# Effective hole mass across crystals of space group Fm-3m: a search for a target value

Among 13 crystals of space group Fm-3m, we look for an effective hole mass of 0.248 mₑ within 0.060 mₑ, computing each candidate with PBE in FLEUR. We first relax all structures with PBEsol and then run the calculations on them.

Before the search starts, we list the band gap of each candidate from earlier calculations.

| candidate | band gap (eV) |
|---|---|
| K2AgSbCl6 | 1.17 |
| Rb2KBiF6 | 4.78 |
| Li3Sb | 0.72 |
| Li3Bi | 0.38 |
| HfTiPb2O6 | 2.44 |
| K2CuAsCl6 | 0.45 |
| ZrSn2PbO6 | 1.81 |
| K2TeCl6 | 2.45 |
| Sr2TiSnO6 | 3.21 |
| Cs2AgSbCl6 | 1.22 |
| Cs2CdPbF6 | 3.70 |
| TiSnPb2O6 | 2.65 |
| Cs2LiAlH6 | 2.29 |

For crystals of space group Fm-3m, earlier results link a larger band gap with a larger effective hole mass in most cases. The next choice relies on this.

The first candidate is TiSnPb2O6, and its effective hole mass comes out as 0.541 mₑ. To lower the result, we pick ZrSn2PbO6, whose band gap is smaller at 1.81 eV. The calculation gives 0.474 mₑ. This is too high, so we take a crystal with a smaller band gap next: Cs2AgSbCl6, whose band gap is 1.22 eV. It gives 0.376 mₑ. A straight line through the two latest results points to a band gap near 0.45 eV. Of the candidates left, K2CuAsCl6 (0.45 eV) fits best. It gives 0.357 mₑ. Since the result is too high, we go to a smaller band gap: Li3Bi, at 0.38 eV, gives 0.214 mₑ. That is within the tolerance, so the search has found its crystal.